**Finding the biaxial strain in the (010) plane that gives ScNbPb2O6 (Pmm2) a target minimum direct gap**

The aim of this search is to find the biaxial strain in the (010) plane at which the minimum direct gap of ScNbPb2O6 (Pmm2) reaches 2.33 eV, within 0.01 eV. Each run is a PBE calculation in CP2K 2026.2. Calculations are possible at -4.5, -3, -1.5 and 0 %. Settings in between these values are not covered.

At 0 %, the first calculation gives 2.31 eV.

The first run used the setting at one end of the available range, and its result was too low. Only settings on one side of it remain, so the next run uses -1.5 %, which gives 2.33 eV.

That is close enough to the target of 2.33 eV, and the search stops after two runs.